## Selection of a crystal with a target mean nearest-neighbour distance from crystals of three elements

Among 10 crystals of three elements, a crystal is sought whose mean nearest-neighbour distance equals 2.5282 Å to within 0.0200 Å. Candidates are calculated one after the other with rVV10 in Quantum ESPRESSO.

The following table gives the mean atomic mass of every candidate, which is known in advance.

\begin{tabular}{lr}
\hline
candidate & mean atomic mass (u) \\
\hline
HgPbS2 (P3m1) & 118.0 \\
W2Se3S (P3m1) & 106.1 \\
SiPbBi2 (R3m) & 163.3 \\
CaPd2P2 (I4/mmm) & 63.0 \\
HgPbTe2 (P3m1) & 165.7 \\
AlAs2P (P-3m1) & 51.9 \\
InBSb2 (P3m1) & 92.3 \\
LiLaBr4 (R-3m) & 77.6 \\
HgPbSe2 (P3m1) & 141.4 \\
NbGaN2 (P3m1) & 47.7 \\
\hline
\end{tabular}

Among crystals of three elements, a higher mean atomic mass has mostly gone with a larger mean nearest-neighbour distance in earlier results, and the search makes use of this.

1. The first candidate is LiLaBr4, whose mean nearest-neighbour distance comes out as 3.0085 Å.
2. With the value too high, NbGaN2 is chosen next for its lower mean atomic mass of 47.7 u. Its result is 2.0192 Å.
3. A straight line through the last two results puts the target at a mean atomic mass of about 63.1 u. Of those left, CaPd2P2 comes nearest (63.0 u), and it gives 2.5104 Å.

This crystal is therefore the one sought, and the search ends.